Finding a crystal of the desired band gap among crystals with the zinc-blende structure

Calculations with rSCAN in VASP 6.6.1 were made one candidate at a time to find which of 10 crystals with the zinc-blende structure had a band gap of 4.313 eV, with a tolerance of 0.100 eV. The mean atomic mass of each candidate was already known and is listed in the following table.

| candidate | mean atomic mass (u) |
|---|---|
| MgO | 20 |
| BeTe | 68 |
| BeO | 13 |
| ZrC | 52 |
| BeS | 21 |
| BeSe | 44 |
| TiC | 30 |
| InP | 73 |
| ZnSe | 72 |
| HgS | 116 |

Previous results had indicated that, among crystals with the zinc-blende structure, a higher mean atomic mass usually meant a smaller band gap, and candidates were chosen with this in view. The first candidate was TiC, whose band gap came out at 0.683 eV. The value lay below the target. The next candidate therefore had a lower mean atomic mass: BeO, with 13 u, which gave 7.799 eV. A straight line through the two most recent results met the target at a mean atomic mass of about 21 u. Since BeS came nearest with 21 u, it was taken next and gave 3.579 eV. A linear estimate from the last two results placed the target near a mean atomic mass of 20 u. The closest remaining candidate was MgO, with 20 u, which gave 4.356 eV. This result met the target of 4.313 eV within the tolerance, so the crystal sought had been identified after four runs.